### Search over biaxial strain in the (001) plane for a prescribed in-plane stress of VCuSeS (Pmm2)

Calculations with LDA in CP2K are carried out at several settings of biaxial strain in the (001) plane in order to determine where the in-plane stress of VCuSeS (Pmm2) reaches −0.416 GPa, within 0.070 GPa. Runs can be carried out at -1, -0.5, +0.5 and +1 % only.

A first calculation is carried out at +1 %. It gives 0.749 GPa. With the value too high, the relation that more stretching needs more tensile stress determines the side on which to continue. The run at −0.5 % returns −0.389 GPa. As this lies within the tolerance, the search terminates here.